The question was at which biaxial strain in the (0001) plane the volume per atom of Pd6GeBi (R-3m) came to 17.31 Å³, within 0.04 Å³. This was answered by MACE-MPA-0 calculations in MACE. Settings available for the runs: -1.5, 0, +1.5 and +3 %. Nothing in between could be run.

The series began at −1.5 %, with a result of 16.47 Å³. Result too low. Because stretching a crystal usually gives it more volume, the search moved to 0 %, which returned 16.69 Å³. Fitting a straight line to the last two runs gave about +4.2 %. The closest setting on hand, +3 %, was run next and gave 17.29 Å³. The search ended here, since the result was inside the tolerance. Total: three runs.

Runs, in the order made:

| strain (%) | volume per atom (Å³) |
|---|---|
| −1.5 | 16.47 |
| 0 | 16.69 |
| 3 | 17.29 |